We search among 10 crystals that contain niobium for one with a volume per atom of 10.49 Å³ within 0.30 Å³, computing one candidate at a time with r2SCAN+SOC in the unnamed code.

The candidates and their known mean atomic mass are:

| candidate | structure | mean atomic mass (u) |
|---|---|---|
| TaNbP2 | P4/mmm | 84 |
| Nb3VN4 | Pmm2 | 48 |
| TaNbN2 | Pmm2 | 75 |
| NbRh | NiAs type | 98 |
| Ta5Nb | R-3m | 166 |
| TiNbSi2Ge2 | F222 | 57 |
| TaNbVN3 | P-6 | 61 |
| Ta2Nb4C3 | P-3m1 | 86 |
| TaNbCN | R3m | 75 |
| Nb2Mo2CN3 | P3m1 | 54 |

Earlier results for crystals that contain niobium show that those with a higher mean atomic mass mostly have a larger volume per atom. This guides the choice of the next candidate.

The search opens with Ta2Nb4C3. Its volume per atom is 14.01 Å³. Too high. Next comes Nb3VN4, with a lower mean atomic mass of 48 u. We obtain 10.16 Å³. Drawing a straight line through the last two results, we expect the target at a mean atomic mass of about 51 u. The nearest candidate left is Nb2Mo2CN3 (54 u), which yields 10.50 Å³. This crystal matches the target of 10.49 Å³, and the search stops after three runs.